Search over pressure for a target band gap in GeO2 (rutile)

For GeO2 (rutile), the goal is a band gap of 4.14 eV within 0.03 eV, and the pressure that gives it is sought through G0W0@LDA calculations in ABINIT 10.8.3. Before these calculations, all structures were relaxed with PBEsol. Only the settings 0, 2.5, 5, 7.5 and 10 GPa were available for the runs.

Starting at 10 GPa, the calculation gives 4.30 eV.

With the first setting already at the limit of the range and its result too high, every remaining candidate lies on one side. Next in line is 5 GPa, with a result of 3.99 eV.

A straight line through the last two runs reaches the target at about 7.4 GPa. The nearest available setting is 7.5 GPa, which gives 4.15 eV.

This is within the tolerance, and the search ends after three runs.